For PbS (rock salt), we look for the pressure that brings the minimum direct gap to 0.58 eV, within 0.01 eV. The runs are done with HSE06@PBE in GPAW. All calculations start from structures that had been relaxed with r2SCAN. Runs can only be done at 0, 1, 2 and 3 GPa. Nothing in between is available.

We start at 0 GPa and obtain 0.79 eV. With the first run at an extreme setting giving too high a value, there was only one way to go, and 2 GPa was run next, giving 0.65 eV.

A straight line through the two latest runs crosses the target at about 3.0 GPa. The run at 3 GPa, nearest to this, gives 0.58 eV. This lies within the tolerance, and the search ends.